# Identifying a crystal with a set volume per atom among crystals that contain silicon

We seek, among 8 crystals that contain silicon, a crystal whose volume per atom equals 15.084 Å³ to within 0.200 Å³. Each candidate is computed in turn with MEAM in LAMMPS.

Each candidate's mean atomic mass, available beforehand, is tabulated below.

| candidate | structure | mean atomic mass (u) |
|---|---|---|
| Si11C | Cm | 26.75 |
| Si2C | C2/m | 22.73 |
| Si4C | C2/m | 24.87 |
| Si5C | Imm2 | 25.41 |
| Si5C | I-4m2 | 25.41 |
| Si5C3 | Pm | 22.06 |
| Si7C | R3 | 26.08 |
| Si7C | P-4m2 | 26.08 |

Earlier results for crystals that contain silicon indicate that those with a higher mean atomic mass mostly have a larger volume per atom, which is used to guide the search. The calculation for Si5C (Imm2) comes first and returns 16.778 Å³. A lower mean atomic mass is needed, and Si2C (22.73 u) is calculated next, returning 13.304 Å³. Next is Si4C, whose mean atomic mass of 24.87 u is higher. Its result is 15.900 Å³. Combining the completed calculations with the search criterion places the mean atomic mass of the sought crystal between 22.73 u and 24.87 u. None of the untested candidates lies within this window. Among the crystals computed so far, Si4C came closest, with 15.900 Å³.